Finding the biaxial strain in the (11-20) plane at which TaNbC2 (P-6m2) reaches a target Fermi velocity

Which biaxial strain in the (11-20) plane gives TaNbC2 (P-6m2) a Fermi velocity of 3.274 ×10⁵ m/s? We accept results within 0.007 ×10⁵ m/s. The calculations use GPAW with PBE. The choice is limited to -2.4, -1.2, 0, +1.2 and +2.4 %. A run at a setting in between is not possible.

We begin with -2.4 % and obtain 3.366 ×10⁵ m/s. The first setting lies at the end of the range. Its value is too high. So the search continues on the one side that is left, with 0 %. This gives 3.272 ×10⁵ m/s. The result lies within the tolerance of the target value. We stop.